# Finding the pressure that gives PtTeSe (P3m1) the wanted lattice parameter a

The goal is to find the pressure at which the lattice parameter a for PtTeSe (P3m1) comes to 3.9119 Å, within 0.0008 Å. I ran PBE+D3(BJ) calculations in GPAW at several settings. For reference, the setup only allows runs at 0, 0.5, 1, 1.5 and 2 GPa.

Starting at 0 GPa, the result is 3.9201 Å.
The current value is too high, and pressure usually shortens the lattice parameters. That makes 0.5 GPa the sensible next step. It gave 3.9159 Å.
The linear estimate from the last two runs is about 0.98 GPa. I used the nearest available setting, 1 GPa, and got 3.9117 Å.
Good enough, as it's inside the tolerance, and the search ends there.

Below is the full list of runs, in the same order as they were carried out.

```
pressure (GPa)	a (Å)
0	3.9201
0.5	3.9159
1	3.9117
```